## Searching crystals of space group P6_3mc for a given minimum direct gap

Here the aim is to find, among 12 crystals of space group P6_3mc, one with a minimum direct gap of 1.7 eV, within 0.2 eV. The calculations use PBE0@PBE in GPAW 26.7.0 and cover one candidate at a time. The crystal structures had been relaxed with PBE before these calculations.

For each candidate, the known mean atomic mass is listed below.

```
candidate  mean atomic mass (u)
SrIn2SbP                  94.00
MgZnSe2                   61.91
Ba3GaPO7                  52.06
MgO                       20.15
MgSe                      51.64
SiSnC2                    42.70
MgS                       28.18
CdS                       72.23
GaPb3PO7                  69.52
SiGe                      50.36
Cd3Te2Se                 111.90
MgTe                      75.95
```

The choice is guided by earlier results. For crystals of space group P6_3mc, those with a higher mean atomic mass mostly show a smaller minimum direct gap. First, Ba3GaPO7 is calculated. The result is 5.7 eV. This is too high. So the next candidate should have a higher mean atomic mass. It is Cd3Te2Se, with a mean atomic mass of 111.90 u. It gives 1.6 eV. This crystal is the one sought. The search took two runs.